# Picking one of the films with (001) faces by its electron affinity

Which of 13 films with (001) faces has an electron affinity of 3.6 eV, within 0.2 eV? The electron affinity is calculated with PBEsol in GPAW, one candidate at a time.

The table below collects the mean nearest-neighbour distance for every candidate, as found in earlier calculations.

```
candidate      crystal structure                     film  mean nearest-neighbour distance (Å)
CsCl(001)              rock salt                    3.4 Å                                3.444
Ti3Se2O4(001)                  –   7 Å, Se at the surface                                2.037
Ge2SnO6(001)                C2/c                    8.0 Å                                1.826
CaBr2(001)                  Pnnm                    4.3 Å                                2.767
CsI(001)               rock salt                   15.3 Å                                3.790
CsAgCl2(001)                Cmcm                    5.5 Å                                2.729
Na2S(001)                   Pnma                    4.2 Å                                2.627
InI(001)                    Cmcm                    7.0 Å                                3.206
RbFeS2(001)                 C2/c                    7.2 Å                                2.404
NaAgCl2(001)                   –  11 Å, Na at the surface                                2.724
Li3Ag2I5(001)                  –  15 Å, Ag at the surface                                2.930
Os3Se4S2(001)                  –    9 Å, S at the surface                                2.362
LiBr(001)              rock salt                   16.5 Å                                2.659
```

For films with (001) faces, earlier results suggest that mean nearest-neighbour distance and electron affinity move in opposite directions: a larger mean nearest-neighbour distance usually means a smaller electron affinity. This is how the candidates are chosen.

Candidate 1 is Li3Ag2I5(001). The calculation gives 4.2 eV. That is above the target, so the next candidate has a larger mean nearest-neighbour distance: InI(001), at 3.206 Å. It gives 3.5 eV. So this crystal meets the target 3.6 eV, and no further candidates need to be checked.